The goal is the share of N replaced by O that brings the lattice parameter a of La4B2N5 (C2/m) to 12.13 Å, within 0.02 Å. We calculate with PBEsol in VASP. The data set contains runs at 0, 40, 60, 80 and 100 % only.

At 60 %, the first calculation yields 12.28 Å. That is too high, and one run does not show which way to go, so a second run follows at 40 %. It gives 12.37 Å. The last two runs, joined by a straight line, point to about 93 %. The closest available setting, 100 %, gives 12.12 Å. The target, 12.13 Å, is reached within the tolerance, and the search stops.